In this exercise I search 11 crystals of space group Amm2 for a minimum direct gap of 1.53 eV, within 0.10 eV, calculating one candidate at a time with r2SCAN in GPAW 26.7.0. Before starting, I list the formation energy of the candidates, which earlier calculations have already provided.

| candidate | formation energy (eV/atom) |
|---|---|
| CsCN | -0.409 |
| Be3CdSeS3 | -0.914 |
| KScHf2O6 | -3.351 |
| ZnCdSn4O10 | -1.689 |
| ZrSiGe2O6 | -2.267 |
| KScTi2O6 | -3.151 |
| Si7Ge | 0.007 |
| KScZr2O6 | -3.322 |
| Sr2HfTiO6 | -3.509 |
| MgSiSb2O8 | -1.726 |
| SnP2H5CI3 | -0.011 |

Among crystals of space group Amm2, earlier results show that a higher formation energy mostly comes with a smaller minimum direct gap. So I use the formation energy to decide which candidate to try. My first calculation is for Sr2HfTiO6, which gives 3.31 eV. The result is above the target. I therefore choose MgSiSb2O8, with a higher formation energy of -1.726 eV/atom, and get 1.87 eV. The last two results, joined by a straight line, point to a formation energy of about -1.305 eV/atom. I pick ZnCdSn4O10, the nearest remaining candidate with -1.689 eV/atom, which gives 1.51 eV. It matches the target of 1.53 eV within the tolerance, so this is the crystal I was looking for.